Finding the pressure that gives BeS (wurtzite) a set volume per atom

At which pressure does the volume per atom of BeS (wurtzite) reach 12.4 Å³, within 0.1 Å³? PET-OMat-S calculations in UPET 0.3.1 answer this. The available settings are 0, 5, 10 and 20 GPa, and no others.

Starting point: 10 GPa, giving 13.3 Å³.

The current result is too high. Because pressure lowers the volume per atom, the step goes to 20 GPa. It gives 12.4 Å³.

The result is close enough to 12.4 Å³, and the search ends here.